Using PET-OMAD-S in UPET, candidates from 11 crystals of four elements are calculated one after the other until one has a minimum optical phonon frequency within 2 cm⁻¹ of 62 cm⁻¹.

Mean nearest-neighbour distances for each candidate, from earlier calculations:

| candidate | mean nearest-neighbour distance (Å) |
|---|---|
| MgSnPbSe3 (P3m1) | 2.8748 |
| HfTiSi4N8 (Pm) | 1.7673 |
| Cs2AgSbCl6 (Fm-3m) | 2.8611 |
| PdPtSbAs (P3m1) | 2.6575 |
| Al6SbAs4P (P3m1) | 2.4562 |
| ZrTa4WC6 (P3m1) | 2.2149 |
| RbBa2PCl2 (P-6m2) | 3.2071 |
| Ga2In3Sb4As (R3m) | 2.6591 |
| Al2Ga4PN5 (P3m1) | 1.9556 |
| CaAl2SiPb (P3m1) | 2.6766 |
| AlIn3SbN3 (Pmm2) | 2.1362 |

Among crystals of four elements, a larger mean nearest-neighbour distance has mostly gone with a lower minimum optical phonon frequency in earlier results, so the choice is made with that in mind.

1. For Cs2AgSbCl6, the first candidate, the calculated minimum optical phonon frequency is 21 cm⁻¹.
2. Since this falls short, a candidate with a smaller mean nearest-neighbour distance is chosen: Al2Ga4PN5 (1.9556 Å), which returns 63 cm⁻¹.

After two runs, Al2Ga4PN5 hits the target of 62 cm⁻¹ with 63 cm⁻¹.